The aim was a mean nearest-neighbour distance of 1.535 Å for BN (single layer), within 0.020 Å, by varying the share of B replaced by Al. Calculations used PBE in VASP. Only 0, 33.3, 66.7 and 100 % are available as settings for the runs.

The first run, at 100 %, gives 1.805 Å. The first run, at one end of the range of settings, gave a value above the target. All remaining settings lay on one side of it. We therefore ran 33.3 % next, which gave 1.521 Å. This is within the tolerance, and the search ends.